## Looking through crystals of space group P3m1 for a given shear modulus

I am looking for a crystal among 9 crystals of space group P3m1 whose shear modulus is 43.93 GPa, within 2.00 GPa. Each candidate is calculated in turn with SevenNet-0 in SevenNet.

Earlier calculations provide the mean nearest-neighbour distance for all candidates, listed here.

```
candidate  mean nearest-neighbour distance (Å)
Al6Sb5As                                  2.63
YScInN3                                   2.33
ZrHfMoN3                                  2.22
YBiO3                                     2.33
NbW2CN2                                   2.16
Co3Pd4Sn4                                 2.61
FeCoNi                                    2.45
TaNbN2                                    1.96
Al2CuPt                                   2.50
```

For crystals of space group P3m1, those whose mean nearest-neighbour distance is larger have mostly had a shear modulus that is lower, according to earlier results. That guides which candidate comes next.

Starting with Co3Pd4Sn4, the shear modulus is 19.09 GPa.

Too low, so I pick FeCoNi, whose mean nearest-neighbour distance is smaller at 2.45 Å. Its result is 44.59 GPa.

That matches the target of 43.93 GPa, and the search stops after two runs.